### Which isotropic strain gives CdTe (rock salt) the wanted shortest interatomic distance

The goal is the isotropic strain that brings the shortest interatomic distance of CdTe (rock salt) to 3.064 Å, with a tolerance of 0.002 Å. The runs use PBE in the unnamed plane-wave code. The search is limited to the settings -2.95, -2.3, -1.43, -0.2 and 0 %.

At −0.2 %, the first calculation yields 3.057 Å.
Because stretching the lattice lengthens the bonds, a result that is too low points to 0 % as the next setting. That run gives 3.063 Å.
This value falls within the tolerance, and the search concludes.